Aim: among 11 crystals that contain phosphorus, find one with an effective electron mass of 0.18 mₑ, within 0.03 mₑ. Candidates are calculated one by one with WC in GPAW.

Candidates and their minimum direct gap from prior calculations:

```
candidate             minimum direct gap (eV)
Al2Ga2SbAs2P (Aem2)                       0.7
ZrCoP (half-Heusler)                      2.0
InP (zinc blende)                         0.5
AlIn3P4 (P-43m)                           1.2
Ga3As2P (P3m1)                            0.7
Na3P (ReO3 type)                          0.5
ZnSiP2 (I-42d)                            1.2
Al4AsP3 (Amm2)                            1.3
BP (zinc blende)                          3.4
ScPSe2S2 (C2)                             0.8
AlPO4 (I-4)                               5.8
```

For crystals that contain phosphorus, minimum direct gap and effective electron mass have mostly risen together in earlier results: a larger minimum direct gap, a larger effective electron mass. Candidates are picked accordingly.

Run 1: BP. Result 0.31 mₑ. Since the value is above the target, ZrCoP follows, with its smaller minimum direct gap of 2.0 eV. It gives 2.60 mₑ. ZrCoP does not follow the rule of thumb: its result is further from the target. Other factors besides the minimum direct gap play a part. Since the value is above the target, Na3P follows, with its smaller minimum direct gap of 0.5 eV. It gives 0.17 mₑ. That matches the target within tolerance. The search ends with this crystal.